At which pressure does the shortest interatomic distance of HfTiO4 (P2_12_12) equal 1.871 Å, within 0.001 Å? Calculations with PBEsol in the unnamed plane-wave code settle it. Settings are fixed in advance. They are -2, -1, 0, 0.3, 0.7, 1.5, 3, 5, 7.5 and 10 GPa, and runs are possible at these only.

First run: at 0 GPa, the value is 1.889 Å. So far the result is too high. Since pressure usually brings the atoms closer together, the search moves to 3 GPa. That run gives 1.882 Å.

A linear estimate from the last two runs points to about 7.71 GPa. The closest setting that can be used is 7.5 GPa. The result there is 1.871 Å. The result meets the target of 1.871 Å within the tolerance. The search stops after three runs.

Below is the full list of runs. The rows follow the order of the calculations.

\begin{tabular}{lr}
\hline
pressure (GPa) & shortest distance (Å) \\
\hline
0 & 1.889 \\
3 & 1.882 \\
7.5 & 1.871 \\
\hline
\end{tabular}